Objective: a lattice parameter b of 16.068 Å ± 0.020 Å for CsYHgSe3 (Cmcm), reached by adjusting the share of Se replaced by S. Method: MACE-MPA-0, run in MACE 0.3.16. No settings other than 0, 16.7, 50, 83.3 and 100 % can be run.

Starting at 16.7 %, the result is 16.306 Å.

This is too high, and the direction is not yet known. A second run at 0 % gives 16.347 Å.

The step was in the wrong direction. A run at 50 %, on the other side, returns 16.206 Å.

The last two runs, joined by a straight line, point to roughly 99 %. Run at 100 %: 15.997 Å.

A straight line through the last two runs reaches the target at about 83 %. The nearest available setting, 83.3 %, gives 16.068 Å.

That meets the target of 16.068 Å within the set tolerance, so no further runs are needed.